Finding the biaxial strain in its plane that gives GaTe (single layer) the wanted film height

Using PBEsol in VASP, we look for the biaxial strain in its plane at which the film height of GaTe (single layer) equals 5.05 Å to within 0.01 Å. Keep in mind that calculations are available only at -2.4, -1.2, 0, +1.2 and +2.4 %, so the answer has to be one of these settings.

Starting at -1.2 %, we find 5.01 Å.
The result falls short of the target. A second point is needed to see the trend, and at -2.4 % we find 5.06 Å.
This meets the target of 5.05 Å within the tolerance, so no further runs are needed.
For the record, interpolation between the runs places exactly 5.05 Å near -2.16 %.